Finding the biaxial strain in the (001) plane that gives Zr3TiO8 (I-42m) the wanted density

At which biaxial strain in the (001) plane does the density of Zr3TiO8 (I-42m) reach 5.351 g/cm³, within 0.010 g/cm³? We answer this with PBE calculations in the unnamed plane-wave code. We can run the calculations only at -1, 0, +1 and +2 %.

We begin with 0 %, which gives 5.499 g/cm³. With the value too high, we turn to +1 %, because stretching a crystal usually lowers its density. This run gives 5.425 g/cm³. A straight line through the last two runs reaches the target at about +2.0 %. The nearest available setting is +2 %, which gives 5.351 g/cm³. This lies within the tolerance, so the search stops here after three runs.